This section asks what strain along [001] under uniaxial stress brings the volume per atom of Si4GeC3 (Amm2) to 12.98 Å³. A tolerance of 0.01 Å³ applies, and the calculations use PET-OMat-S in UPET 0.3.1. Runs can be carried out at -2, -1, 0, +1 and +2 %, and at no other setting.

Starting at 0 %, the calculation returns 12.85 Å³. So far the value is too low. The relevant fact is that stretching a crystal usually gives it more volume. Accordingly, +1 % is tried next. Its result is 12.91 Å³. A straight line through the last two runs reaches the target at about +2.2 %. The nearest available setting is +2 %, which gives 12.97 Å³. The target is reached at +2 %, where the value is 12.97 Å³. Altogether three runs were made.